At which pressure does the lattice parameter c of Fe2GeP (P-6m2) come to 5.301 Å, within 0.002 Å? The search answers this with PBEsol calculations in VASP 6.6.1. Calculations are available only at 0, 2.5, 5, 7.5 and 10 GPa.

Run 1 is at 0 GPa and gives 5.328 Å. A result that is too high calls for a change of setting. The change is chosen because pressure usually shortens the lattice parameters. 2.5 GPa is taken next. It yields 5.319 Å. A linear estimate from the last two runs puts the target near 7.5 GPa. The closest setting that can be used is 7.5 GPa. The run there gives 5.297 Å. The results at 2.5 GPa and 7.5 GPa bracket the target. A run at 5 GPa lies between them. It yields 5.307 Å. Settings 5 GPa and 7.5 GPa are neighbours. One result lies above 5.301 Å, the other below it. Both are outside the tolerance. The closer result belongs to 7.5 GPa and is 5.297 Å. A linear estimate places the target at about 6.5 GPa.